We want the pressure at which ZrAs (P6_3/mmc) has a mean nearest-neighbour distance of 2.66 Å, give or take 0.01 Å. The runs below use r2SCAN in VASP. For this one, runs can be done at 0, 4, 8 and 16 GPa and nowhere in between.

I started at 16 GPa, which gives 2.62 Å. The value so far is too low. Since pressure usually brings the atoms closer together, the next setting to try is 8 GPa, and that gives 2.66 Å. That meets the target within the tolerance, and the search ends here.